### Search for the biaxial strain in the (0001) plane that yields a specified density in LaFe2BiO6 (R3)

Runs at different values of the biaxial strain in the (0001) plane were performed with SevenNet-0 in SevenNet 0.13.0 in order to bring the density of LaFe2BiO6 (R3) to 7.349 g/cm³, within 0.020 g/cm³. Runs can be carried out at -2, -1, 0, +1 and +2 % and at no other settings.

The first calculation, at 0 %, gives 7.255 g/cm³. Because stretching a crystal usually lowers its density, and the current value is too low, the search was moved to -1 %. There, 7.348 g/cm³ was obtained. The result therefore agrees with the target of 7.349 g/cm³ within the tolerance, so no further runs were made. In total, two runs were required.